## Setting the maximum zone-centre phonon frequency without LO shift of LiCoO2 (R-3m) by variation of pressure

The aim was to find the pressure at which the maximum zone-centre phonon frequency without LO shift of LiCoO2 (R-3m) reached 594.6 cm⁻¹, within 3.0 cm⁻¹. This was determined by calculations with PBEsol in Quantum ESPRESSO. No settings other than 0, 5, 10 and 15 GPa could be used for the runs.

The search began at 5 GPa, where the result was 601.5 cm⁻¹. Being too high, the result called for a second run, since one run alone did not indicate the direction. At 10 GPa, the value was 616.5 cm⁻¹. The change had been in the wrong direction, so a run at 0 GPa, on the other side, followed and gave 586.1 cm⁻¹. Although the settings 0 GPa and 5 GPa were neighbours whose results enclosed the target of 594.6 cm⁻¹, neither result fell within the tolerance. The nearest value, 601.5 cm⁻¹, came from 5 GPa. A linear estimate between the two put the target at about 2.8 GPa.

The table below lists each of these runs in the order in which it was performed.

```
pressure (GPa)	max. phonon at Γ, no LO shift (cm⁻¹)
5	601.5
10	616.5
0	586.1
```